# Finding the strain along [001] under uniaxial stress at which Ba3ZrHf2O9 (P4/mmm) reaches a given mean nearest-neighbour distance

In this exercise we look for the strain along [001] under uniaxial stress at which Ba3ZrHf2O9 (P4/mmm) has a mean nearest-neighbour distance of 2.231 Å, within 0.001 Å. The calculations are done with PET-MAD-S 1.6+D3(BJ) in UPET. Only the settings -3, -1.5, 0, +1.5 and +3 % are open to calculation, so the search proceeds over this list alone.

A first calculation at +1.5 % yields 2.259 Å. So far the value is too high. Since stretching a crystal usually moves its atoms apart, the next setting should lie on the side that corrects this, and we therefore try -1.5 %, which gives 2.244 Å. The straight line through the two latest runs meets the target at about -4.1 %. Taking the nearest available setting, -3 %, we find 2.231 Å. This is within the tolerance of the target, so the search ends here.